We have 15 films with (11-20) faces and want one whose surface energy is 0.47 J/m², give or take 0.05 J/m². We calculate the surface energy for one candidate after another with PET-MAD-S 1.6 in UPET. Here is the mean nearest-neighbour distance for each candidate, taken from earlier calculations.

| candidate | crystal structure | film | mean nearest-neighbour distance (Å) |
|---|---|---|---|
| MgGeN2(11-20) | R3m | 8.0 Å | 1.85 |
| GaInN2(11-20) | P3m1 | 10.0 Å | 1.96 |
| Ge2Sn3C(11-20) | P3m1 | 6.1 Å | 2.37 |
| In2SbP(11-20) | P3m1 | 6.6 Å | 2.60 |
| HgCdTe2(11-20) | P3m1 | 11.5 Å | 2.80 |
| VGe2Sb(11-20) | R3m | 5.5 Å | 2.52 |
| HfNb2VC4(11-20) | R3m | 4.7 Å | 2.10 |
| GaCuSeS(11-20) | P3m1 | 7.7 Å | 2.31 |
| Cd5Te2SeS2(11-20) | R3m | 4.3 Å | 2.55 |
| LuYO3(11-20) | P6_3/mmc | 3.6 Å | 2.10 |
| InCuSe2(11-20) | R3m | 4.2 Å | 2.44 |
| LiGaS2(11-20) | P3m1 | 7.6 Å | 2.23 |
| CdHgSeS(11-20) | P3m1 | 6.4 Å | 2.50 |
| Cd2AsCl(11-20) | P3m1 | 4.4 Å | 2.53 |
| ZnCuS2(11-20) | P3m1 | 3.8 Å | 2.19 |

If we look at earlier results for films with (11-20) faces, a larger mean nearest-neighbour distance mostly comes with a lower surface energy. We choose the next candidate with that in mind.

We try GaInN2(11-20) first and find 1.39 J/m².

That is too high, so we pick a crystal with a larger mean nearest-neighbour distance: LiGaS2(11-20), at 2.23 Å, which gives 0.30 J/m².

If we draw a straight line through the last two points, the target sits near a mean nearest-neighbour distance of 2.19 Å. The closest remaining candidate is ZnCuS2(11-20), at 2.19 Å, and it gives 0.46 J/m².

This crystal fits 0.47 J/m², and the search ends here after three runs.